At what strain along [0001] under uniaxial stress does the mean nearest-neighbour distance of TaNbVN3 (P3m1) reach 2.126 Å, within 0.002 Å? Calculations with LDA in GPAW 26.7.0 answer this. The choice of setting is limited to -1.5, 0, +1.5 and +3 %.

Starting at +3 % gives a value of 2.151 Å. A value that is too high calls for a change of setting. It is known that stretching a crystal usually moves its atoms apart. This points to 0 %. With 0 %, the value is 2.132 Å. By a straight line through the last two results, the target lies at about -0.9 %. -1.5 % is the nearest setting that can be used. It gives 2.123 Å. The results for -1.5 % and 0 % lie on either side of 2.126 Å. These two settings are neighbours, so nothing lies between them. Neither is close enough. -1.5 % comes closest, with 2.123 Å. Interpolating in a straight line gives about -1.0 %.